# Screening crystals that contain tungsten for a target formation energy

Which of 10 crystals that contain tungsten has a formation energy of -0.8562 eV/atom, within 0.0100 eV/atom? Runs with PBE+D3(BJ) in GPAW test one candidate at a time. Known values of mean nearest-neighbour distance from earlier calculations are given in the table for each candidate.

```
candidate	structure	mean nearest-neighbour distance (Å)
W2SeS3	P2_1/m	2.427
Nb2WSnSe4S4	Pmm2	2.522
W3TeS5	Cm	2.441
TiNbW2S8	P3m1	2.423
NbW3SeS7	P3m1	2.431
NbW2MoSe8	Pmm2	2.538
NbWMo2Se8	P3m1	2.544
TiWTe2S2	P-6m2	2.599
TiWSe3S	P3m1	2.499
PtWSe2S2	P-3m1	2.469
```

Earlier data on crystals that contain tungsten: mean nearest-neighbour distance and formation energy mostly rise together. So a larger mean nearest-neighbour distance points to a higher formation energy. This guides the selection.

First candidate: W3TeS5. Its formation energy comes out at -0.8034 eV/atom. Too high. So the next candidate has a smaller mean nearest-neighbour distance. This is W2SeS3, at 2.427 Å. Result: -0.8607 eV/atom. This crystal meets the target. The search is complete.